We search among 12 films that contain selenium for one with an ionisation energy of 4.533 eV within 0.080 eV, computing one candidate at a time with PBE in GPAW 26.7.0. We first relax all structures with PBEsol and then run the calculations on them.

We take the band gap of each candidate from earlier calculations and collect it in the table below.

```
candidate          crystal structure                     film  band gap (eV)
Mg2Zn2Se3O(11-20)                  –    8 Å, O at the surface            2.3
InTlSe2(101)                  I4/mcm                    7.8 Å            1.3
Cd3Se2S(10-10)                     –   11 Å, S at the surface            1.3
Ti2SeO3(001)                       –   9 Å, Se at the surface            1.7
AlCuSe2(110)                   I-42d                    7.9 Å            1.4
MgCdSeS(11-20)                  P3m1                    4.2 Å            2.9
Ge2SnTe2Se(11-20)               P3m1                    6.3 Å            0.5
Ta3P3Se2O13(100)                   –  10 Å, Se at the surface            0.7
Ge3Sn2Te3Se2(010)                 Cm                    6.3 Å            0.3
SnSe(110)                  rock salt                    8.4 Å            0.7
BeCdSeS(11-20)                   R3m                    3.9 Å            2.8
Pb2SeS(11-20)                   P3m1                    5.0 Å            1.7
```

Earlier results indicate that, among films that contain selenium, the ionisation energy is mostly higher when the band gap is larger. We let this guide the search. The search opens with Mg2Zn2Se3O(11-20). Its ionisation energy is 5.698 eV. This is too high, so we take a crystal with a smaller band gap next: Cd3Se2S(10-10), whose band gap is 1.3 eV. It gives 5.901 eV. Against the rule of thumb, Cd3Se2S(10-10) takes us further from the target, so the band gap alone does not decide. The search goes on. Since the result is too high, we go to a smaller band gap: Ge3Sn2Te3Se2(010), at 0.3 eV, gives 4.374 eV. Drawing a straight line through the last two results, we expect the target at a band gap of about 0.4 eV. The nearest candidate left is Ge2SnTe2Se(11-20) (0.5 eV), which yields 4.514 eV. This crystal matches the target of 4.533 eV, and the search stops after four runs.